Let's find a crystal among 12 crystals that contain indium whose longitudinal speed of sound is 6.2 km/s, within 0.1 km/s. We run VASP 6.6.1 with PBEsol on one candidate at a time. The table below lists the volume per atom for each candidate, taken from earlier calculations.

| candidate | structure | volume per atom (Å³) |
|---|---|---|
| Lu3InP | Pm-3m | 25.509 |
| NaInS2 | R-3m | 20.735 |
| In4SbN3 | P-43m | 19.403 |
| AlInS3 | R3c | 19.248 |
| AlInCu2O4 | C2/m | 11.802 |
| GaIn5Sb6 | P3m1 | 33.645 |
| InAs | NiAs type | 22.944 |
| AlGaIn2As4 | P-42m | 25.365 |
| AlInS3 | R-3 | 19.408 |
| ScAlIn2 | P4/mmm | 20.249 |
| GaIn2As2P | P3m1 | 25.419 |
| LuTa2InO8 | P2 | 12.265 |

Among crystals that contain indium, earlier results show that a larger volume per atom mostly comes with a lower longitudinal speed of sound. This guides which candidate we try next.

First up is InAs, with a longitudinal speed of sound of 3.9 km/s.

With the value below the target, AlInCu2O4 is tried next for its smaller volume per atom of 11.802 Å³. The result is 6.2 km/s.

That matches the target of 6.2 km/s, and we can stop after two runs.